## Search for the biaxial strain in the (001) plane that gives NaCrO2 (C2/m) a target effective hole mass

The question is at which biaxial strain in the (001) plane the effective hole mass of NaCrO2 (C2/m) reaches 2.20 mₑ, within 0.01 mₑ. Calculations with PBEsol in VASP answer it. The set of accessible settings is limited to -4.5, -3, -1.5 and 0 %.

Run 1: 0 %. Result: 2.32 mₑ. Run 1 used the outermost setting. The value was above the target. Settings past this end do not exist. The search therefore continues inward with −1.5 %. This run gives 2.26 mₑ. The last two results define a straight line. It meets the target near −3.0 %. The next run is at −3 %, the nearest available setting, and gives 2.22 mₑ. The direction was right. The step was too short. A run at −4.5 % follows and gives 2.16 mₑ. Between −4.5 % and −3 % there is no further setting. Their results enclose the target of 2.20 mₑ. Each result is outside the tolerance. The nearest is −3 %. It gives 2.22 mₑ. The target would be reached at about −3.5 % on a straight line.